The question here is at which pressure the Drude plasma energy of Rh (fcc) reaches 10.58 eV, within 0.02 eV. We answer it with r2SCAN calculations in the unnamed code. The list of possible settings is short: 0, 4, 8 and 12 GPa. Nothing outside that list can be run.

The first run is at 0 GPa, and it gives 10.33 eV. Starting at the edge of the available settings gave a value below what we want. Nothing lies past that edge, so the search can only continue inward, with 8 GPa. That run gives 10.59 eV. That falls within the tolerance, so we are done.